We searched for the biaxial strain in the (0001) plane that gave GaInSeS (P3m1) a volume per atom of 26.84 Å³, within 0.08 Å³. The calculations used PBE+D3(BJ) in VASP. The available settings were 0, +1.5, +3 and +4.5 %. No others could be used.

At +3 %, the first run gave 26.40 Å³.
So far the result was too low. It is known that stretching a crystal usually gives it more volume. That pointed to +4.5 % as the next setting. The run gave 26.86 Å³.
This was within the tolerance. The search stopped.